### Finding the pressure that gives CsW2N6 (Fd-3m) a chosen volume per atom

Runs in VASP with PBE are used to find the pressure at which the volume per atom of CsW2N6 (Fd-3m) comes to 15.9 Å³, to within 0.1 Å³. No setting other than 0, 2.5, 5, 7.5 and 10 GPa can be run.

At 2.5 GPa, the first calculation gives 16.8 Å³. So far the result is too high. It is known that pressure lowers the volume per atom. The search therefore moves to 7.5 GPa, which gives 15.9 Å³. This is close enough, and the search ends.